A target volume per atom of 10.50 Å³ for Nb4VC5 (R-3m), within 0.01 Å³, is approached by varying the pressure, with each run computed using PBEsol in VASP. The accessible settings were limited to 0, 2, 4 and 6 GPa, and no intermediate values were considered.

The first run, at 0 GPa, gives 10.57 Å³. The current value was too high. Given that pressure lowers the volume per atom, a run at 2 GPa was carried out, and 10.50 Å³ was found. This satisfies the target of 10.50 Å³: at 2 GPa, a value of 10.50 Å³ is obtained after two runs.